At which strain along [001] under uniaxial stress does the density of Hf8N5 (P-4m2) come to 13.646 g/cm³, within 0.010 g/cm³? This was determined from PBEsol calculations performed in VASP. Runs are available at 0, +1.2, +2.4 and +3.6 % and at no other settings.

The first calculation, at 0 %, gave 13.744 g/cm³. The value obtained so far was too high. Since stretching a crystal usually lowers its density, the next run used +2.4 %, which gave 13.557 g/cm³. A straight line through the last two points reaches the target at about +1.3 %. The nearest available setting is +1.2 %, which gave 13.651 g/cm³. With this value inside the tolerance, the search was concluded.